Finding the thickness of a film with (001) faces that gives TiO2 (I4_1/amd) the wanted band gap

Target for TiO2 (I4_1/amd): a band gap of 1.806 eV, within 0.020 eV. I change the thickness of a film with (001) faces and calculate each setting with PBEsol in GPAW. All geometries come from an earlier relaxation with PBE. For this, I am restricted to runs at 4.9, 7.3, 9.7 and 12.1 Å.

I started at 9.7 Å and got 1.453 eV. That falls short of the target. I needed a second point to see the direction and took 12.1 Å: 1.395 eV. Wrong direction. Next is 7.3 Å, on the other side, which gives 1.550 eV. The last step went the right way but not far enough, so I went further, to 4.9 Å. It gives 1.794 eV. Good enough: the result is within tolerance, and I made four runs in total.